A band gap of 4.24 eV, within 0.04 eV, is the target for a search among 8 crystals of space group Pm. The calculations use G0W0@PBEsol in VASP, one candidate after another. Before these calculations, the structures had been relaxed with rev-vdW-DF2.

Known values of the mean atomic mass for all candidates:

```
candidate	mean atomic mass (u)
SnPbSeS	109.24
Ge4TeSe2S	76.02
Ge4Te2SeS	82.09
AlB3N4	14.43
Ge4TeSeS2	70.15
Mg2CdSnO4	42.97
Ge2Sn2Te2SeS	93.61
WMo3Te6S2	108.45
```

The search is guided by a trend seen in earlier results for crystals of space group Pm: where the mean atomic mass is higher, the band gap is mostly smaller. The search starts with Ge4TeSe2S, which gives 0.84 eV. Too low, so the search moves to a lower mean atomic mass. The choice is AlB3N4, with 14.43 u, which gives 4.23 eV. This crystal meets the target of 4.24 eV within the tolerance and is the one that was looked for.